We ask at which pressure the band gap of BaSn2PbO6 (Pmm2) reaches 1.144 eV, within 0.060 eV, and answer with PBE calculations in FLEUR MaX-R8.1. The answer has to come from a fixed set of settings, because runs are possible only at 0, 4, 8 and 16 GPa.

We begin at 16 GPa, which gives 1.854 eV.
Our first choice is the setting at one end of the range, and the result is too high. Only one side is left to search. We continue with 4 GPa, which gives 0.975 eV.
A linear estimate from the last two runs points to about 6.3 GPa. We run at 8 GPa, the closest setting we have, and get 1.287 eV.
No available setting meets the tolerance. The target of 1.144 eV falls between 4 GPa and 8 GPa, of which 8 GPa comes closer with 1.287 eV. Interpolating linearly between them, we expect the target at roughly 6.2 GPa.